Out of 9 crystals of three elements, we want one whose density comes to 3.73 g/cm³, with a tolerance of 0.10 g/cm³. The density is computed with TM in VASP, one candidate after another. The table below lists the mean atomic mass of each candidate, which is already known.

| candidate | structure | mean atomic mass (u) |
|---|---|---|
| Zn3PbTe4 | Pm-3m | 114 |
| MnCo2Si | Heusler | 50 |
| MgAgSb | half-Heusler | 85 |
| Hg3PbTe4 | Pm-3m | 165 |
| Ba2SrO3 | Cmcm | 68 |
| CaCo2Ge2 | I4/mmm | 61 |
| VAlO4 | Cmcm | 24 |
| W6Si2Ge | P-62m | 137 |
| MgCuSb | half-Heusler | 70 |

For crystals of three elements, earlier results suggest that the mean atomic mass and the density rise together: a higher mean atomic mass mostly means a higher density. The choice of candidate follows this rule. The search begins with Hg3PbTe4. Its density is 9.48 g/cm³. The value is above the target, so we go to a lower mean atomic mass. MgAgSb, with 85 u, gives 6.26 g/cm³. That is too high, so we move to a crystal with a lower mean atomic mass: CaCo2Ge2, at 61 u. It gives 6.43 g/cm³. The result for CaCo2Ge2 breaks the rule of thumb, a reminder that the mean atomic mass is not the only factor. The search continues. Since the result is too high, the next candidate should have a lower mean atomic mass. We take VAlO4 (24 u) and get 3.66 g/cm³. This crystal meets the target of 3.73 g/cm³ within the tolerance, so we stop after four runs.